**Searching among crystals of space group I4/m for a target minimum direct gap**

The search covers 9 crystals of space group I4/m, looking for a minimum direct gap of 1.22 eV within 0.10 eV. I calculated the minimum direct gap for one candidate at a time, with SCAN in VASP. The structures were not relaxed with the same method. That step had been done with r2SCAN beforehand. The table below gives the mean atomic mass of each candidate, which was known in advance.

| candidate | mean atomic mass (u) |
|---|---|
| Ba2WPbO6 | 76.17 |
| Ga2Te5 | 111.06 |
| BaTiO3 | 46.64 |
| Ba2CaWO6 | 59.46 |
| Ba2SnPbO6 | 69.66 |
| BaSnO3 | 60.81 |
| Sr2TaGaO6 | 52.19 |
| Sr2TiSnO6 | 43.78 |
| BaZrO3 | 55.31 |

A helpful pattern from earlier work on crystals of space group I4/m is that those with a higher mean atomic mass mostly have a smaller minimum direct gap. We can use that to decide which candidate to try.

For the first run I took BaTiO3, and the result is 2.93 eV. The result is above the target. I therefore moved to a crystal with a higher mean atomic mass, namely Ba2WPbO6 (76.17 u), which gives 2.29 eV. Too high, so the next choice is a crystal whose mean atomic mass is higher. That is Ga2Te5, at 111.06 u, and it comes out at 1.25 eV. That is close enough to 1.22 eV, so the search stops with this crystal.